UPET 0.3.1 calculations with PET-OMAD-S guide the search. The target is a mean nearest-neighbour distance of 3.4202 Å for NaYBi6 (P4/mmm), within 0.0010 Å. We vary the strain along [001] under uniaxial stress. Our data set gives results at 0, +0.75, +1.5 and +2.25 % only.

The first run, at 0 %, gives 3.4480 Å. The first run used a setting at one end of the range and gave a value that is too high. Only settings on one side remain. The next run therefore uses +0.75 %, which gives 3.4418 Å. We are closer but not there. So we continue to +2.25 % and get 3.4196 Å. This meets the target of 3.4202 Å. The search ends. The runs bracket the target. Interpolation places exactly 3.4202 Å near +2.209 %.